We look for the share of Te replaced by Se at which BeCu2GeTe4 (I-4) has a Young's modulus of 65.0 GPa. A deviation of up to 0.6 GPa is accepted. Each run is a PET-OMat-S calculation with UPET. The list of possible settings is fixed: 0, 25, 50 and 75 %. Runs at other settings are not possible.

Run 1 is at 25 % and gives 68.4 GPa. We are above the target. With one point the direction is unclear, so the next run is at 0 %. It yields 65.1 GPa. That is within the tolerance of the target. The search ends here.